The question is at which biaxial strain in the (0001) plane the effective hole mass of Pd3P2S8 (P-3m1) reaches 1.19 mₑ, within 0.01 mₑ. Calculations with PBE+D3(BJ) in GPAW provide the answer. Only the settings -1.5, -1, -0.5 and 0 % can be examined, as the runs are restricted to these values.

Starting at 0 %, the calculation gives 1.22 mₑ. With the first run placed at one end of the range of settings and its result too high, the remaining candidates all lay on one side, and the following run, at −1 %, gave 1.16 mₑ.

A straight line through the last two results reaches the target at about −0.50 %. The nearest available setting is −0.5 %, which gives 1.19 mₑ. That result falls within the tolerance, which brought the search to an end.